**Searching among crystals that contain bismuth for a target effective electron mass**

For a set of 14 crystals that contain bismuth, the task is to find one with an effective electron mass of 0.43 mₑ, within 0.01 mₑ. Candidates are calculated one by one with r2SCAN+D3(BJ) in VASP.

The table below lists the minimum direct gap of every candidate, taken from earlier calculations.

| candidate | structure | minimum direct gap (eV) |
|---|---|---|
| Bi4Sb2Te9 | C2/m | 0.594 |
| Bi6Te7Se2 | C2/m | 0.751 |
| Bi5SbTe9 | Cm | 0.625 |
| ScBiSb2Te6 | R3m | 0.763 |
| Bi2Sb2Te5Se | Pm | 0.527 |
| Bi4As2Se3 | P-3m1 | 0.511 |
| Bi2S2ICl | Pmn2_1 | 2.316 |
| BiBr3 | P2_1/c | 3.076 |
| Bi3SbTe5S | Cm | 0.478 |
| LaAl2BiO6 | P4_2/mcm | 3.517 |
| Bi3SbTe6 | Pm | 0.592 |
| BiSbSe3 | R3m | 0.380 |
| Bi3SbTe4Se2 | Pm | 0.444 |
| Bi2Se2ICl | Pmn2_1 | 1.978 |

Earlier results for crystals that contain bismuth show that those with a larger minimum direct gap mostly have a larger effective electron mass. This was used to guide the choice of the next candidate. Starting with Bi2Se2ICl, the calculated effective electron mass is 0.35 mₑ. Since the value is too low, the next candidate is Bi2S2ICl, with a larger minimum direct gap of 2.316 eV. Its result is 0.43 mₑ. This crystal is therefore the one the search was looking for.